The band gap of crystals that contain nitrogen and the search for a target value

In this section I try to find which of 9 crystals that contain nitrogen has a band gap of 0.80 eV to within 0.10 eV, calculating the band gap of one candidate after another with LDA in GPAW. The geometries were not relaxed as part of these calculations, but had been relaxed beforehand with PBEsol. Since the mean atomic mass is already available for every candidate, it is given in the following table.

| candidate | structure | mean atomic mass (u) |
|---|---|---|
| Sc2InN3 | Immm | 41.13 |
| Ga8AsN7 | P3m1 | 45.67 |
| HfTi3N4 | Cmmm | 47.26 |
| Sc2AlN3 | P-3m1 | 26.49 |
| K2NaN9 | C2/m | 18.94 |
| TaGaPb2N4 | P4mm | 90.14 |
| ZnCN2 | I-42d | 26.35 |
| Ca3AsN | Pnma | 41.83 |
| TiTa2N3 | I4/mmm | 75.30 |

The choice of candidates was guided by earlier results for crystals that contain nitrogen, which show that those with a higher mean atomic mass mostly have a smaller band gap.

The first candidate is Sc2InN3, whose band gap comes out as 1.04 eV.

This is too high, so the next candidate should have a higher mean atomic mass: HfTi3N4, with a mean atomic mass of 47.26 u, which gives 0.00 eV.

According to a straight line through the last two results, a mean atomic mass of about 42.54 u should meet the target. The closest of the remaining crystals is Ca3AsN, with 41.83 u, which gives 0.79 eV.

That is within the tolerance, which identifies this crystal as the one being searched for.